### A target longitudinal speed of sound among crystals of space group Cm that contain sulfur

We are looking among 10 crystals of space group Cm that contain sulfur for one with a longitudinal speed of sound of 4.33 km/s, give or take 0.09 km/s. Each candidate is calculated separately with MACE-MPA-0 in MACE 0.3.16.

Earlier calculations provide the volume per atom for every candidate, listed in the following table.

| candidate | volume per atom (Å³) |
|---|---|
| Li4SiGeS6 | 20.41 |
| Cd2Bi2S4IBr | 27.54 |
| Mg2Cd6Se5S3 | 27.99 |
| Mg5SeS4 | 24.05 |
| AlGaIn6Te7S | 32.97 |
| Cu4Hg2GePbSe2S6 | 22.52 |
| MnIn2AgSeS3 | 25.82 |
| Ge3TeSeS | 25.14 |
| Zr2V2SeS7 | 21.26 |
| Mg5CdSe4S2 | 26.34 |

Among crystals of space group Cm that contain sulfur, a larger volume per atom has mostly gone with a lower longitudinal speed of sound in earlier results. That guides which candidate we try.

The first calculation, for Li4SiGeS6, gives a longitudinal speed of sound of 5.01 km/s. Above the target, so a larger volume per atom is next: Cu4Hg2GePbSe2S6 with 22.52 Å³. Result: 3.62 km/s. Fit a straight line to the last two results and the target falls at a volume per atom of roughly 21.44 Å³. We take Zr2V2SeS7, with 21.26 Å³, and get 4.08 km/s. Look at the interval first. The rule and the results put the wanted volume per atom between 20.41 Å³ and 21.26 Å³. Then look at what is still untried: none of it lands in that interval. That leaves Zr2V2SeS7 as the closest result, at 4.08 km/s, after three runs.